Search over 13 crystals that contain scandium for an effective electron mass of 0.521 mₑ, within 0.040 mₑ. One r2SCAN calculation per candidate, run in VASP.

From earlier calculations, the minimum direct gap of each candidate is known:

```
candidate   structure  minimum direct gap (eV)
LaScGa2O6       I-42m                     3.61
ScAl2InN4      P4/mmm                     1.47
Sc2AlIn2N5       C2/m                     2.04
ScInO3            R32                     3.74
BaScNbPbO6         R3                     3.24
Ba2ScTaO6      P4/mmm                     1.62
Y3Sc2AlN6          Cm                     0.95
LuScAl2O6       I-42m                     3.46
ScAl2In3N6         C2                     2.53
Sc4S3O3          P2/m                     0.50
ScAl2GaN4      P4/mmm                     1.23
LiScAg2Cl6      Fm-3m                     2.28
Y6ScInN8         R-3m                     1.27
```

Among crystals that contain scandium, a larger minimum direct gap has mostly gone with a larger effective electron mass in earlier results. The search uses this to pick candidates.

The search starts at LuScAl2O6, which gives an effective electron mass of 1.163 mₑ. Too high, so a crystal with a smaller minimum direct gap is next: ScAl2InN4 (minimum direct gap 1.47 eV). It gives 0.329 mₑ. From the last two results on a straight line, the target lies at about 1.93 eV in minimum direct gap. The run on Sc2AlIn2N5 (2.04 eV) gives 0.549 mₑ. This crystal matches the target within the tolerance, which ends the search after three runs.